Searching crystals that contain cadmium for a target effective electron mass

Which of 13 crystals that contain cadmium has an effective electron mass of 0.04 mₑ, within 0.01 mₑ? We calculate the effective electron mass one candidate at a time with PBE in GPAW. We already have the band gap for all candidates from earlier calculations. Here they are:

| candidate | band gap (eV) |
|---|---|
| MgCd3Se4 (Amm2) | 0.90 |
| Zn2CdHgTe4 (P-42m) | 0.35 |
| MgCd3Te4 (Amm2) | 0.96 |
| Li4Zn3CdAs4 (P-43m) | 0.34 |
| CdPbSe2 (P-4m2) | 0.74 |
| MgZn2CdS4 (Pm) | 1.85 |
| HfCdSi2O7 (C2) | 3.64 |
| Zn3CdTe3S (Pmm2) | 0.52 |
| MgZn3Cd2O6 (Cm) | 0.59 |
| Cd2SiGeO6 (R3) | 1.84 |
| MgZnCd2Te4 (Ama2) | 1.00 |
| MgZn5Cd2Se8 (P3m1) | 0.88 |
| Mg9Zn2CdO12 (C2/m) | 2.78 |

Past results for crystals that contain cadmium point the way: a larger band gap has mostly come with a larger effective electron mass, and the choice follows from that.

1. The first candidate is Cd2SiGeO6, and its effective electron mass comes out as 0.22 mₑ.
2. Being too high, this points towards a smaller band gap. The candidate Zn3CdTe3S, with a band gap of 0.52 eV, gives 0.08 mₑ.
3. The result is too high, so the next band gap should be smaller. Li4Zn3CdAs4 has 0.34 eV. It gives 0.03 mₑ.

That matches the target of 0.04 mₑ, and the search ends after three runs.